The aim here is to find the share of Se replaced by Te at which PdSeS (Pca2_1) has a volume per atom of 20.77 Å³, give or take 0.07 Å³. Each run uses PBEsol in VASP. For this, the options are 0, 25, 50, 75 and 100 %, with nothing outside that list.

First up is 0 %, giving 19.70 Å³. Run one used an extreme setting, and its value was too low. That leaves settings on one side only, and 50 % comes next, giving 20.60 Å³. The last step went the right way but not far enough, so the next run goes further, to 75 %. It gives 20.95 Å³. The target of 20.77 Å³ lies between what 50 % and 75 % give, and those two are neighbours, so no setting remains to try. Neither result is within tolerance. The best available is 50 % with 20.60 Å³, and linear interpolation suggests about 62 %.